### The share of In replaced by Ga at which In4Te2SeS (Cm) attains a prescribed volume per atom

This search seeks the share of In replaced by Ga for which the volume per atom of In4Te2SeS (Cm) equals 26.6 Å³ within 0.3 Å³. All runs are MACE-MPA-0+D3(BJ) calculations in MACE. Only the settings 0, 25, 50, 75 and 100 % are available for calculation.

At 25 %, the first run yields 30.5 Å³. The result is above the target. A second run at 50 % is needed to find the direction. It gives 29.0 Å³. A linear estimate from the last two runs places the target near 90 %. The run at 100 %, the nearest available setting, gives 26.4 Å³. The deviation from 26.6 Å³ is within the tolerance. In total, the search took three runs.

Every run described above appears in the table below, listed in the order it was made.

```
share replaced (%),volume per atom (Å³)
25,30.5
50,29.0
100,26.4
```